An elastic constant C33 of 120 GPa, within 10 GPa, is the target for a search among 11 crystals of space group P4_2/mmc. The calculations use PET-MAD-S 1.6 in UPET, one candidate after another. The following table lists the volume per atom for every candidate, taken from earlier calculations.

\begin{tabular}{lr}
\hline
candidate & volume per atom (Å³) \\
\hline
SrAgN & 19.738 \\
TiPtMo2 & 15.631 \\
NbPtMo2 & 16.084 \\
SrLiN & 18.031 \\
SrHgN & 21.483 \\
LiPbN & 16.888 \\
TaPtMo2 & 16.004 \\
NiCu2O3 & 10.316 \\
LiPbP & 26.172 \\
LiPbAs & 28.071 \\
SrInN & 21.492 \\
\hline
\end{tabular}

For crystals of space group P4_2/mmc, earlier results link a larger volume per atom to a lower elastic constant C33 in most cases. The choice of the next candidate follows this trend.

First comes TiPtMo2. Its elastic constant C33 is 301 GPa. Since the value lies above the target, SrInN is chosen next for its larger volume per atom of 21.492 Å³. It yields 77 GPa. Drawing a straight line through the last two results gives a volume per atom of about 20.367 Å³. SrAgN, with 19.738 Å³, lies nearest and yields 93 GPa. A straight line through the two latest results gives about 16.778 Å³ for the volume per atom. The nearest candidate left, LiPbN at 16.888 Å³, gives 125 GPa. This crystal meets the target of 120 GPa within the tolerance and is the one that was looked for.